We want a crystal with a mean nearest-neighbour distance of 1.8861 Å, to within 0.0300 Å, from a list of 14 crystals of space group P31m. The calculations, with PBE in GPAW, go one candidate at a time. The following table shows the mean atomic mass of each candidate, a property available before the search begins.

```
candidate       mean atomic mass (u)
Al3In3SbAs2P3                   65.8
Pb6Te3SeS2                     147.4
NaLi2Ga3Se3S3                   48.3
Si5GeC6                         23.8
ZnHg8Te6S3                     140.7
Si5SnC6                         27.6
Na2LiGa3Se3S3                   49.6
Na2SeO                          35.2
ZnBe5Cd3Hg3S12                  59.8
Zn6Te2SeS3                      68.6
AlIn5N6                         57.1
Mg3SiSn2N6                      35.2
Si5Sn                           43.2
K6SO5                           28.9
```

Among crystals of space group P31m, a higher mean atomic mass has mostly gone together with a larger mean nearest-neighbour distance in earlier results, and the search makes use of this. The calculation for Al3In3SbAs2P3, the first candidate, gives 2.5264 Å. The result is above the target. Turning to a crystal with a lower mean atomic mass, we pick Si5GeC6 (23.8 u) and get 1.9046 Å. That result lies within the tolerance, which makes this crystal the one being sought. The search ends after two runs.